Finding a target mean nearest-neighbour distance among crystals that contain titanium

The target is a mean nearest-neighbour distance of 2.1336 Å, with a tolerance of 0.0100 Å. The candidates are 15 crystals that contain titanium. The mean nearest-neighbour distance comes from MACE-MPA-0+D3(BJ) calculations in MACE, one crystal at a time.

The table below gives the known mean atomic mass of every candidate.

```json
[
  {"candidate": "TiO2", "structure": "P2_1/c", "mean atomic mass (u)": 27},
  {"candidate": "CaTi2SnO6", "structure": "P4/mmm", "mean atomic mass (u)": 35},
  {"candidate": "Zr2HfTiO8", "structure": "P-4m2", "mean atomic mass (u)": 45},
  {"candidate": "ZrTi3O8", "structure": "Cmmm", "mean atomic mass (u)": 30},
  {"candidate": "Ba2HfTiO6", "structure": "Amm2", "mean atomic mass (u)": 60},
  {"candidate": "TiZn2GeO6", "structure": "R3", "mean atomic mass (u)": 35},
  {"candidate": "Ti3Si3N8", "structure": "Pm", "mean atomic mass (u)": 24},
  {"candidate": "TiZnCl2O2", "structure": "Pmm2", "mean atomic mass (u)": 36},
  {"candidate": "LaTi2AgO6", "structure": "P4/mmm", "mean atomic mass (u)": 44},
  {"candidate": "KYTi2O6", "structure": "I-42m", "mean atomic mass (u)": 32},
  {"candidate": "Hf3TiO8", "structure": "Immm", "mean atomic mass (u)": 59},
  {"candidate": "HfTiI8", "structure": "C2", "mean atomic mass (u)": 124},
  {"candidate": "TiS5", "structure": "Cmcm", "mean atomic mass (u)": 35},
  {"candidate": "PbTiO3", "structure": "cubic perovskite", "mean atomic mass (u)": 61},
  {"candidate": "TiGe3O8", "structure": "C2/m", "mean atomic mass (u)": 33}
]
```

The choice is guided by earlier results for crystals that contain titanium. In these, a higher mean atomic mass mostly comes with a larger mean nearest-neighbour distance.

First candidate: ZrTi3O8, with a mean nearest-neighbour distance of 1.9731 Å. This is too low. A crystal with a higher mean atomic mass is next: Zr2HfTiO8, with 45 u. It gives 2.0348 Å. The last two points, joined by a straight line, reach the target near a mean atomic mass of 69 u. PbTiO3 is the nearest candidate left (61 u). It gives 2.1384 Å. That is close enough to 2.1336 Å. This crystal is the one looked for.